## Identifying, among crystals of space group P2_1/m that contain nitrogen, a crystal with the required effective hole mass

Among 8 crystals of space group P2_1/m that contain nitrogen, we seek one whose effective hole mass is 1.31 mₑ within 0.04 mₑ, calculating candidates one by one with PBEsol in VASP. From earlier work, the band gap is available for each of the candidates, and is collected in the following table.

```
candidate,band gap (eV)
Sc3GaN4,0.5
Si2CN4,2.0
HfSiGeN4,2.1
SiSn2N4,1.1
BaCSIN,3.3
YInN2,0.7
Sc3BN4,0.4
Sc3InN4,0.8
```

Which candidate to try is decided with reference to crystals of space group P2_1/m that contain nitrogen, for which earlier work shows that a larger band gap is mostly accompanied by a larger effective hole mass. For Sc3InN4, the first crystal calculated, the effective hole mass is 0.55 mₑ. This is too low, so a crystal with a larger band gap is taken next: Si2CN4, whose band gap is 2.0 eV. It gives 1.02 mₑ. Being too low, the result points towards a larger band gap. The choice falls on HfSiGeN4 (2.1 eV), which gives 1.57 mₑ. With three runs completed, the search has to be left unresolved. Its guiding rule and the results to date would place the band gap of the wanted crystal between 2.0 eV and 2.1 eV, a window that none of the candidates not yet tried occupies. The nearest approach was HfSiGeN4's 1.57 mₑ.